The question is which of 17 crystals that contain aluminium has a Young's modulus of 213.5 GPa, within 9.0 GPa. We calculate the Young's modulus for one candidate at a time, with SevenNet-0 in SevenNet 0.13.0. We begin from values obtained in earlier calculations. The volume per atom of each candidate is shown below.

| candidate | structure | volume per atom (Å³) |
|---|---|---|
| Ti6AlSn | P-6m2 | 17.407 |
| LuScAl2Se6 | P2_1/c | 23.684 |
| AlBi3O6 | R3 | 14.445 |
| CaLuAl4Ge4 | P2/m | 21.137 |
| ErMn2AlAs | I4mm | 16.516 |
| YAlO3 | Imma | 10.438 |
| LaAl2Pb2 | P-3m1 | 28.747 |
| AlGaIn3P5 | R3m | 24.115 |
| Hf4AlGaC2 | P-6m2 | 16.778 |
| ZrAlMo4N6 | P-3m1 | 10.351 |
| ScAl4GaN6 | P3m1 | 11.429 |
| MnZnAl9W | P-6m2 | 15.822 |
| Al8NiCuIr2 | C222 | 15.374 |
| ZnAl3 | P6_3/mmc | 16.334 |
| Y6ScAlN8 | C2/m | 13.645 |
| Al2Ga3Sb4As | Imm2 | 28.733 |
| Sc2AlN3 | P-3m1 | 10.465 |

Previous results for crystals that contain aluminium suggest a rule we can use here: a larger volume per atom mostly comes with a lower Young's modulus. We pick candidates accordingly.

We start with MnZnAl9W and obtain a Young's modulus of 37.5 GPa. Too low. The next candidate should have a smaller volume per atom, so we take ZrAlMo4N6, whose volume per atom is 10.351 Å³. Result: 271.3 GPa. A straight line through the last two results puts the target at a volume per atom of about 11.704 Å³. Of the remaining candidates, ScAl4GaN6 (11.429 Å³) comes nearest. It gives 217.3 GPa. Hence this crystal is the one we set out to find, and the search ends.